I looked for the strain along [100] under uniaxial stress that brings the uniaxial stress of BiSeBr (Pnma) to −0.099 GPa, within 0.020 GPa, using PBE+D3(BJ) in VASP and trying one setting after another. Bear in mind that the calculations can be set up at -1.6, -0.8, +0.8 and +1.6 % and at no other settings.

To begin with I tried −1.6 %, which gave −0.170 GPa. The value so far was too low, and since more stretching needs more tensile stress, the next setting had to lie on the side that corrects this. I chose −0.8 %, which gave −0.097 GPa. Since this lies within the tolerance, the search was complete after two runs.